For SrCeO3 (P3m1), the biaxial strain in the (0001) plane is sought at which the minimum direct gap equals 2.19 eV to within 0.01 eV. The minimum direct gap is calculated with r2SCAN using VASP 6.6.1. The accessible settings are limited to 0, +0.8, +1.6 and +2.4 %, and the answer is therefore confined to these values.

Starting at 0 %, the calculation yielded 2.24 eV. Because the first run was made at the extreme setting and its result was too high, the search can proceed in one direction only. The run at +1.6 % followed and gave 2.15 eV. According to a linear estimate based on the last two runs, the target lies at about +0.89 %. The nearest possible setting is +0.8 %, and it gave 2.19 eV. The target is thus met within the tolerance, and the search concludes.